## Which of the crystals that contain lithium has the wanted transverse speed of sound

Goal: which of 10 crystals that contain lithium has a transverse speed of sound of 2.301 km/s, within 0.100 km/s? Transverse speed of sound calculated one candidate at a time, with LDA in GPAW.

Volume per atom of the candidates, from earlier calculations:

<table>
<tr><th>candidate</th><th>volume per atom (Å³)</th></tr>
<tr><td>LiAlTe2 (R-3m)</td><td>22.96</td></tr>
<tr><td>LiAlGe (half-Heusler)</td><td>17.22</td></tr>
<tr><td>NaLi2As (Heusler)</td><td>15.53</td></tr>
<tr><td>BaLiAs (P-6m2)</td><td>25.50</td></tr>
<tr><td>BaSr3Li4P4 (C2/m)</td><td>21.73</td></tr>
<tr><td>Li2Se (antifluorite)</td><td>16.92</td></tr>
<tr><td>CsLi3Br4 (Pm-3m)</td><td>29.64</td></tr>
<tr><td>Li3HF2 (C2/c)</td><td>7.77</td></tr>
<tr><td>Li6H5F (C2/m)</td><td>7.73</td></tr>
<tr><td>CaLiAs (P-6m2)</td><td>20.19</td></tr>
</table>

Among crystals that contain lithium, earlier results link a larger volume per atom to a lower transverse speed of sound in most cases. The choice follows this.

1. First calculation, BaSr3Li4P4: 3.309 km/s.
2. The value is too high. With a larger volume per atom of 25.50 Å³, BaLiAs is next and gives 2.340 km/s.

This is the one. We stop here.